## Finding the biaxial strain in the (001) plane that gives Al2RhIr (P4/mmm) a chosen density

Which biaxial strain in the (001) plane gives Al2RhIr (P4/mmm) a density of 10.65 g/cm³, within 0.02 g/cm³? To find out, we calculate the density with PET-OMat-S in UPET at several settings. The choice is restricted to -1, 0, +1 and +2 %, since these are the only settings at which a run can be made.

At +2 %, the starting point, the result is 10.41 g/cm³. So far the value is too low. Physics gives a clear hint here: stretching a crystal usually lowers its density. Following that hint, we move to +1 % and obtain 10.54 g/cm³. The last two points, joined by a straight line, reach the target at about +0.2 %. At 0 %, the nearest setting, the result is 10.66 g/cm³. This is within the tolerance, and the search ends here after three runs.